The search covers 11 crystals of two elements and stops at one whose minimum direct gap is 2.92 eV, within 0.20 eV. Calculations use AM05 in VASP, one candidate per run. A prior relaxation with PBE provided the crystal structures for these calculations.

The known mean atomic mass of the candidates is as follows.

| candidate | structure | mean atomic mass (u) |
|---|---|---|
| SiGe | Pnma | 50.4 |
| RuSi | P2_13 | 64.6 |
| Ta2O5 | Pmmn | 63.1 |
| ZrO2 | P4_2/nmc | 41.1 |
| ZrO2 | fluorite | 41.1 |
| CdF2 | P4_2/mnm | 50.1 |
| Y2Cl3 | C2/m | 56.8 |
| BAs | zinc blende | 42.9 |
| SiGe | P3m1 | 50.4 |
| Ta2O5 | Pmm2 | 63.1 |
| SiO2 | C222_1 | 20.0 |

Earlier results for crystals of two elements show that those with a higher mean atomic mass mostly have a smaller minimum direct gap. The search uses this to choose the next candidate.

The first run, for SiGe (Pnma), yields a minimum direct gap of 0.23 eV. Too low. The next candidate, SiO2, has a lower mean atomic mass of 20.0 u and gives 5.61 eV. To lower the result, the search moves to a higher mean atomic mass, choosing ZrO2 (P4_2/nmc) (41.1 u). Its result is 4.07 eV. Since the value is above the target, a crystal with a higher mean atomic mass is chosen next. This is CdF2, at 50.1 u, and it gives 2.87 eV. The result is close enough to the target, and the search stops at this crystal.